To find a crystal with a minimum direct gap of 1.311 eV (tolerance 0.040 eV) among 10 crystals that contain tungsten, we calculated candidates individually with WC in FLEUR MaX-R8.1. All calculations were performed on structures relaxed beforehand with rev-vdW-DF2.

The table below lists the known mean atomic mass of each candidate.

<table>
<tr><th>candidate</th><th>mean atomic mass (u)</th></tr>
<tr><td>WMoTe4 (P-3m1)</td><td>132</td></tr>
<tr><td>WS2 (R3m)</td><td>83</td></tr>
<tr><td>WS2 (P6_3/mmc)</td><td>83</td></tr>
<tr><td>WMoS4 (P-6m2)</td><td>68</td></tr>
<tr><td>WMoTe4 (P-6m2)</td><td>132</td></tr>
<tr><td>WMo3Te6Se2 (P3m1)</td><td>116</td></tr>
<tr><td>WTe2 (P6_3/mmc)</td><td>146</td></tr>
<tr><td>WMoSe4 (P-6m2)</td><td>99</td></tr>
<tr><td>WMoSe4 (P-3m1)</td><td>99</td></tr>
<tr><td>WMoS4 (P-3m1)</td><td>68</td></tr>
</table>

In earlier results for crystals that contain tungsten, those with a higher mean atomic mass were mostly found to have a smaller minimum direct gap, and the candidates were selected accordingly.

The first candidate, WTe2, gives a minimum direct gap of 0.976 eV. With the value below the target, we turned to WMo3Te6Se2, whose mean atomic mass is lower at 116 u, giving 0.738 eV. This step, to WMo3Te6Se2, went against the rule of thumb, indicating that the mean atomic mass alone does not decide. The search was continued. Being too low, the value calls for a lower mean atomic mass. For WMoS4 (P-6m2), with 68 u, the result is 1.510 eV. With the value above the target, we turned to WS2 (R3m), whose mean atomic mass is higher at 83 u, giving 1.876 eV. For WS2 (R3m), the value departs from the target despite the rule of thumb, showing that the mean atomic mass is not all that matters. We proceeded with the search. Being too high, the value calls for a higher mean atomic mass. For WMoSe4 (P-6m2), with 99 u, the result is 1.289 eV. Accordingly, this is the crystal being sought, found after five runs.